Exercise: find the biaxial strain in the (0001) plane for which the maximum zone-centre phonon frequency without LO shift of WMoSe2S2 (P3m1) equals 428.07 cm⁻¹ to within 1.00 cm⁻¹. We use PBE+D3(BJ), as implemented in the unnamed code. Only the settings -2.4, -1.2, 0, +1.2 and +2.4 % are available for the calculations.

At 0 %, the calculation gives 438.18 cm⁻¹. That is too high. A single point does not show the trend. A run at −1.2 % gives 442.90 cm⁻¹. The linear estimate is +2.6 %. Of the available settings, +2.4 % is nearest. It yields 427.81 cm⁻¹. The value matches the target within the tolerance. The search is complete after three runs.

Here are all the runs in a single table. The rows follow the sequence of the work.

| strain (%) | max. phonon at Γ, no LO shift (cm⁻¹) |
|---|---|
| 0 | 438.18 |
| −1.2 | 442.90 |
| 2.4 | 427.81 |